Finding a target maximum zone-centre phonon frequency without LO shift among crystals of three elements

Goal: a maximum zone-centre phonon frequency without LO shift of 145.3 cm⁻¹, to within 20.0 cm⁻¹. The candidates are 13 crystals of three elements. PBEsol calculations in VASP 6.6.1 are run for one at a time.

Below is the volume per atom of each candidate, taken from earlier calculations.

| candidate | volume per atom (Å³) |
|---|---|
| Si3Sn3N8 (P-6) | 13.09 |
| Y3InN (Pm-3m) | 21.57 |
| ScInN2 (Pmn2_1) | 14.83 |
| In5As2P3 (I-4m2) | 26.50 |
| ScAl3O6 (R3) | 9.24 |
| Sc2CS (R3m) | 19.42 |
| GaAuTe2 (I-42d) | 29.49 |
| HfGeO4 (P4/mmm) | 9.94 |
| Li2AlRu (F-43m) | 13.05 |
| Ga3InSb4 (P3m1) | 30.05 |
| HfNbO4 (P-4m2) | 10.54 |
| AlGa2N3 (Imm2) | 11.06 |
| Ge3SnTe4 (Pmmm) | 27.11 |

For crystals of three elements, earlier results help. When the volume per atom is larger, the maximum zone-centre phonon frequency without LO shift is mostly lower. The choice follows this trend.

For ScAl3O6, the first candidate, the calculation gives 709.6 cm⁻¹.

That is too high. So a crystal with a larger volume per atom comes next: Ge3SnTe4, whose volume per atom is 27.11 Å³. It gives 137.5 cm⁻¹.

This is within the tolerance. It is the crystal we were looking for.